Minimum direct gap of BaSrZr2O6 (P4/mmm) as a function of shear strain between [100] and [001]

Problem: find the shear strain between [100] and [001] at which the minimum direct gap of BaSrZr2O6 (P4/mmm) reaches 4.94 eV within 0.01 eV. The minimum direct gap is calculated with HSE06@PBE in GPAW. The atomic positions and cell shapes come from an earlier relaxation with r2SCAN. The set of permitted settings is restricted to 0, +1.8, +3.6 and +5.4 %.

The first run, at 0 %, gives 5.17 eV.
An extreme setting was used first and gave a value above the target. The search is thus confined to the settings on the opposite side, of which +3.6 % is taken next. It yields 5.03 eV.
The linear estimate based on the last two runs is +5.9 %. At +5.4 %, the nearest setting available, the result is 4.94 eV.
The tolerance is met, and no further runs are needed. The search took three runs.